# Locating a crystal with a chosen maximum zone-centre phonon frequency without LO shift among crystals that contain calcium

Among 15 crystals that contain calcium, we look for one with a maximum zone-centre phonon frequency without LO shift of 782 cm⁻¹, within 20 cm⁻¹, calculating the maximum zone-centre phonon frequency without LO shift with MACE-MPA-0 in MACE for one candidate at a time. Each candidate's mean nearest-neighbour distance is already available from earlier calculations, and we list these values here.

| candidate | structure | mean nearest-neighbour distance (Å) |
|---|---|---|
| CaSO4 | F-43m | 1.600 |
| CaMgSO | Pmmm | 2.297 |
| Ca2AlSbO6 | Fm-3m | 2.077 |
| CaCoNiP2 | I-4m2 | 2.404 |
| CaMg5GeSnO2 | Amm2 | 2.348 |
| Ca2MgGe2Pb | P-4m2 | 2.965 |
| CaZr2PbO6 | P4/mmm | 2.254 |
| K2CaTiO4 | Pmm2 | 2.227 |
| CaAlCd | P-62m | 2.973 |
| Sr2CaWO6 | Pmmn | 2.106 |
| CaY2CrO6 | R-3 | 2.045 |
| CaZnO2 | Cmmm | 2.070 |
| SrCaNbGaO6 | I-4 | 2.111 |
| CaZnO2 | P-6m2 | 2.180 |
| Ca2TaBiO6 | Fm-3m | 2.225 |

Earlier results for crystals that contain calcium show that those with a larger mean nearest-neighbour distance mostly have a lower maximum zone-centre phonon frequency without LO shift, and we use this to guide the choice among them. First in line is Ca2AlSbO6. Its maximum zone-centre phonon frequency without LO shift is 821 cm⁻¹. This is too high, so we turn to a crystal with a larger mean nearest-neighbour distance: SrCaNbGaO6, whose mean nearest-neighbour distance is 2.111 Å. It gives 771 cm⁻¹. That result lies within the tolerance, which makes this crystal the one sought. The search took two runs in total.